# Worked exercise: screening crystals of space group Pmmm for a given maximum atomic spin moment

Out of 10 crystals of space group Pmmm, the aim was to find one with a maximum atomic spin moment of 3.034 μB, allowing 0.100 μB. Candidates were calculated one after another with PBEsol in FLEUR MaX-R8.1.

Before the search, we gathered the density of states near the Fermi level of each candidate from earlier calculations:

| candidate | DOS within 0.2 eV of the Fermi level (states/eV per atom) |
|---|---|
| Mn2PdPt | 0.46 |
| AlFe2Cu | 0.56 |
| FeCoPt2 | 1.01 |
| MnFe2Pd3 | 0.61 |
| MnFeCoNi5 | 0.80 |
| MnCoNi5Au | 1.18 |
| FeCoNi2 | 0.85 |
| Fe2Co3Ni3 | 0.85 |
| Ni3Au | 1.50 |
| Ni2PdPt | 1.52 |

The choice was guided by earlier results for crystals of space group Pmmm: among them, a higher density of states near the Fermi level mostly came with a smaller maximum atomic spin moment.

The search started with Ni2PdPt. Its maximum atomic spin moment was 0.738 μB. The last value fell short of the target, so MnFeCoNi5, with its lower density of states near the Fermi level of 0.80 states/eV per atom, was calculated next, giving 2.973 μB. This crystal fell within the tolerance, so the search was complete after two runs.